A survey of crystals that contain titanium in pursuit of a target formation energy

Here, 13 crystals that contain titanium are candidates for a formation energy of -0.5399 eV/atom, with a tolerance of 0.1000 eV/atom. Their formation energies are calculated singly with LDA, run in SIESTA 5.4.2, until one fits.

The following table gives the mean nearest-neighbour distance for every candidate, taken from earlier calculations.

| candidate | mean nearest-neighbour distance (Å) |
|---|---|
| Sr2TiPbO6 (P4/mmm) | 2.124 |
| Ti3IrSi4 (Pm) | 2.456 |
| TiPt (Pmma) | 2.702 |
| Zr2TiTaSi4 (Pmm2) | 2.597 |
| TiAl3Ru2 (Pmmm) | 2.544 |
| Hf3Ti3Al2Ni (Amm2) | 2.628 |
| Hf2TiRuN4 (Pmmm) | 2.157 |
| Ti3V3Al2C4 (P-3m1) | 2.145 |
| TiPdGe (half-Heusler) | 2.531 |
| NaTi3Se6 (P-3m1) | 2.574 |
| ZrTiSi2 (Pmn2_1) | 2.510 |
| TiW (Fd-3m) | 2.712 |
| HfTi3O8 (C2/m) | 1.944 |

In crystals that contain titanium, as earlier calculations show, a larger mean nearest-neighbour distance mostly coincides with a higher formation energy. The search takes this tendency as its guide.

1. The first calculation, for TiW, yields -0.0681 eV/atom.
2. Since the value is too high, the next candidate should have a smaller mean nearest-neighbour distance. Zr2TiTaSi4, with 2.597 Å, gives -0.5629 eV/atom.

With this value close to -0.5399 eV/atom, the search has found its crystal after two runs.